We have been working through 10 crystals that contain germanium to find one with a shear modulus of 167.20 GPa, within 5.00 GPa, by calculating the shear modulus of each candidate in turn with rigid-ion Morse in LAMMPS. Previous calculations provide the volume per atom for all candidates, which are summarised in the table that follows.

| candidate | structure | volume per atom (Å³) |
|---|---|---|
| ZrGeO4 | P-42_1m | 11.1 |
| GeO2 | rutile | 9.4 |
| Mg2GeO4 | P-3m1 | 11.4 |
| Zn4SiGeO8 | I-4 | 11.7 |
| Zr2GeSnO8 | P2/m | 11.7 |
| MgGeO3 | R-3 | 9.9 |
| Ti2GeO6 | C2 | 18.5 |
| Mg4SiGeSn2O12 | R3 | 10.2 |
| MgGeO3 | Cm | 10.9 |
| SiGeSn2O8 | P-4m2 | 23.6 |

For crystals that contain germanium, previous results indicate that the shear modulus tends to be lower where the volume per atom is larger, and the choice of the next candidate followed this trend.

1. A first calculation, for Mg2GeO4, yielded a shear modulus of 47.98 GPa.
2. With the value below the target, we moved to GeO2, whose volume per atom of 9.4 Å³ is smaller, and found 164.22 GPa.

The search therefore stopped with this crystal as the one being looked for.